Goal: a surface energy of 1.0 J/m², within 0.1 J/m². Candidates: 14 films with (110) faces. Method: LDA in CP2K 2026.2, one candidate per run.

Earlier calculations give the mean nearest-neighbour distance of each candidate:

| candidate | crystal structure | film | mean nearest-neighbour distance (Å) |
|---|---|---|---|
| PbSnS2(110) | P4/mmm | 8.8 Å | 2.769 |
| BAs(110) | zinc blende | 15.3 Å | 2.027 |
| LaSO(110) | Cmce | 10.9 Å | 2.209 |
| ZrTiSi2Ge2(110) | F222 | 4.3 Å | 2.524 |
| ZrAlC2(110) | P4/mmm | 6.8 Å | 2.138 |
| ZnTe(110) | zinc blende | 8.6 Å | 2.568 |
| AlN(110) | zinc blende | 4.7 Å | 1.803 |
| CdAg(110) | CsCl type | 14.1 Å | 2.856 |
| ZrAlMoN3(110) | I4mm | 4.3 Å | 2.019 |
| CdSe(110) | zinc blende | 6.5 Å | 2.577 |
| MoSi2(110) | I4/mmm | 6.8 Å | 2.532 |
| GaP(110) | zinc blende | 15.6 Å | 2.325 |
| TiAg(110) | P4/nmm | 4.1 Å | 2.704 |
| TiSnS4(110) | Imma | 7.5 Å | 2.362 |

In films with (110) faces, mean nearest-neighbour distance and surface energy mostly move in opposite directions: a larger mean nearest-neighbour distance goes with a lower surface energy. Earlier results show this, and we use it here.

1. For TiSnS4(110), the first candidate, the surface energy is 0.5 J/m².
2. Since the result is too low, we choose a crystal with a smaller mean nearest-neighbour distance. This is ZrAlC2(110), at 2.138 Å. Its result is 1.4 J/m².
3. A straight line through the last two results puts the target at a mean nearest-neighbour distance of about 2.238 Å. Of the remaining candidates, LaSO(110) comes nearest (2.209 Å). It gives 1.2 J/m².
4. A straight line through the last two results reaches the target at a mean nearest-neighbour distance near 2.280 Å. The closest candidate still left is GaP(110) (2.325 Å), which gives 1.0 J/m².

That matches the target. The search stops here.